A search over the biaxial strain in the (0001) plane for a desired density of states near the Fermi level in Co2Ni3Pd (P3m1)

The aim is to determine the biaxial strain in the (0001) plane at which the density of states near the Fermi level of Co2Ni3Pd (P3m1) reaches 1.195 states/eV per atom to within 0.006 states/eV per atom. The question is addressed through calculations with LDA in SIESTA 5.4.2. Structural relaxation had been carried out beforehand with PBEsol, and the resulting structures were used without further change. Runs were possible at -4.5, -3, -1.5 and 0 % only, and the discussion below is confined to these settings.

The first calculation, at 0 %, gives 1.238 states/eV per atom. The value obtained at the extreme setting used first is too high. This leaves only the settings on one side to be examined, beginning with -1.5 %, for which the calculation gives 1.193 states/eV per atom. The deviation from the target is within the tolerance. The search is accordingly complete after two runs.